## Matching a target mean nearest-neighbour distance within crystals of two elements

This entry searches 11 crystals of two elements for one whose mean nearest-neighbour distance is 2.67 Å to within 0.03 Å. Candidates are calculated one after another with r2SCAN, using the unnamed code.

The mean atomic mass of every candidate is already known and is listed below.

```json
[
  {"candidate": "Li3Au", "structure": "Fm-3m", "mean atomic mass (u)": 54.45},
  {"candidate": "Cu2O", "structure": "Pn-3m", "mean atomic mass (u)": 47.70},
  {"candidate": "BAs", "structure": "rock salt", "mean atomic mass (u)": 42.87},
  {"candidate": "NbAu2", "structure": "I4/mmm", "mean atomic mass (u)": 162.28},
  {"candidate": "Cu2Sb", "structure": "P4/nmm", "mean atomic mass (u)": 82.95},
  {"candidate": "NbO2", "structure": "Pbca", "mean atomic mass (u)": 41.63},
  {"candidate": "Nb3Al5", "structure": "P4/mmm", "mean atomic mass (u)": 51.70},
  {"candidate": "TlAs", "structure": "CsCl type", "mean atomic mass (u)": 139.65},
  {"candidate": "RhSi", "structure": "Pnma", "mean atomic mass (u)": 65.50},
  {"candidate": "V2B", "structure": "CdI2 type", "mean atomic mass (u)": 37.56},
  {"candidate": "ZrSi2", "structure": "I4/mmm", "mean atomic mass (u)": 49.13}
]
```

The choice is guided by earlier results for crystals of two elements, in which the mean atomic mass and the mean nearest-neighbour distance mostly rise together.

1. First to be calculated is Nb3Al5, which comes out at 2.80 Å.
2. The value is too high, which points to a lower mean atomic mass. The next choice, V2B at 37.56 u, yields 2.10 Å.
3. Following a straight line through the last two results, the target should lie at a mean atomic mass of about 49.07 u. The nearest candidate still available is ZrSi2, with 49.13 u, and it gives 2.66 Å.

This meets the target of 2.67 Å within the tolerance, so this crystal is the match, after three runs.